Among 12 crystals of space group P-43m, we are looking for one with a minimum optical phonon frequency of 71 cm⁻¹, within 8 cm⁻¹. We compute the minimum optical phonon frequency for one crystal after another, using r2SCAN in VASP.

Earlier calculations give us the volume per atom of every candidate, as listed here:

| candidate | volume per atom (Å³) |
|---|---|
| B4P3N | 10.1 |
| Sn5C3 | 20.3 |
| Sn3As4 | 28.1 |
| Si7Sn | 21.7 |
| Si5Sn3 | 25.2 |
| ScIn3N4 | 15.4 |
| Rb4MoS4 | 33.1 |
| Al4As3P | 22.2 |
| Sc3AlN4 | 13.5 |
| Al4P3N | 17.4 |
| Hg4Se3S | 28.8 |
| In4BiSb3 | 36.1 |

Among crystals of space group P-43m, earlier results show that a larger volume per atom mostly comes with a lower minimum optical phonon frequency. This guides which candidate we try next.

Starting with Rb4MoS4, the minimum optical phonon frequency is 36 cm⁻¹. As the result falls short of the target, Hg4Se3S, with a smaller volume per atom of 28.8 Å³, is calculated next and gives 12 cm⁻¹. Hg4Se3S doesn't follow the rule of thumb, since its result lies further from the target. So there is more to it than the volume per atom. With the value below the target, Si5Sn3 is tried next for its smaller volume per atom of 25.2 Å³. The result is 74 cm⁻¹. That matches the target of 71 cm⁻¹, and we can stop after three runs.